The lattice parameter c of NbB2 (P6/mmm) as a function of pressure

This section follows a search for the pressure at which the lattice parameter c of NbB2 (P6/mmm) equals 3.28 Å within 0.01 Å, using PBE in Quantum ESPRESSO 7.5. Runs exist for 0, 2.5, 5 and 10 GPa and for no other settings, so the question has to be answered on this grid.

At 0 GPa, the starting point, the result is 3.33 Å. Our current result is too high. We know from physics that pressure usually shortens the lattice parameters. This points to 5 GPa as the next setting, and the calculation gives 3.30 Å.

Drawing a straight line through the last two results, we expect the target near 8.3 GPa. We run the closest available setting, 10 GPa, and obtain 3.28 Å. The result therefore meets the target of 3.28 Å within the tolerance, and we end the search.